## How the share of In replaced by Al controls the mean nearest-neighbour distance of In4SbAsP2 (Pmm2)

Using CP2K and PBEsol, we look for the share of In replaced by Al at which the calculated mean nearest-neighbour distance of In4SbAsP2 (Pmm2) equals 2.4468 Å, allowing a deviation of 0.0080 Å. Keep in mind that runs are available only at 0, 25, 50, 75 and 100 %, so the answer has to be one of these values.

A first run at 0 % gives a value of 2.6243 Å. Since the first run already sat at an end of the range and came out too high, the search can only move the other way. 50 % gives 2.5041 Å. The linear estimate based on the last two runs is about 74 %. Since 75 % is the nearest setting we have, we run there and find 2.4699 Å. A straight line through the last two runs reaches the target at about 92 %. The nearest available setting is 100 %, and it gives 2.4507 Å. This result is within the tolerance, which completes the search.